Mo4Te7Se (P3m1): the biaxial strain in the (0001) plane required for a prescribed band gap

Calculations at the PBE level in GPAW were used to locate the biaxial strain in the (0001) plane at which Mo4Te7Se (P3m1) attains a band gap of 0.425 eV, to within 0.020 eV. Structural relaxation preceded these calculations and was done with rev-vdW-DF2. Runs can be carried out only at 0, +0.5, +1 and +1.5 %, with no intermediate settings.

At 0 %, the initial run returns 0.472 eV.

With the first run placed at one end of the range of settings and its result too high, all remaining candidates lie on a single side. Among them, +1 % comes next, and it gives 0.312 eV.

According to a linear estimate from the last two runs, the target is reached at about +0.29 %. At +0.5 %, the closest available setting, we find 0.391 eV.

Neither 0 % nor +0.5 %, which are adjacent among the available settings, brings the result within the tolerance, even though the target of 0.425 eV lies between their results. The closest is +0.5 %, with 0.391 eV. On a straight line between the two results, the target would be reached at about +0.29 %.

The following table gathers the complete set of runs from the preceding discussion, ordered as they were made.

| strain (%) | band gap (eV) |
|---|---|
| 0 | 0.472 |
| 1 | 0.312 |
| 0.5 | 0.391 |